## Biaxial strain in its plane as a control parameter for the mean nearest-neighbour distance of Pb2SeS (single layer)

The mean nearest-neighbour distance of Pb2SeS (single layer) was calculated with GPAW at the PBEsol level for several values of the biaxial strain in its plane, until a value of 2.7193 Å was reached within 0.0006 Å. The available settings are restricted to 0, +0.5, +1 and +2 %.

At +2 %, a value of 2.7120 Å was obtained. The first run was performed at an end of the range of settings and fell short of the target. The remaining candidates therefore lay on one side only, and the calculation was repeated with +0.5 %, giving 2.7180 Å.

The target is reached at about +0.17 % according to a straight line through the last two results. At 0 %, the closest available setting, 2.7212 Å was found. Although the target of 2.7193 Å is bracketed by the results for the neighbouring settings 0 % and +0.5 %, both deviate from it by more than the tolerance. The best agreement is found for +0.5 %, with 2.7180 Å. By linear interpolation, the target would be reached at roughly +0.30 %.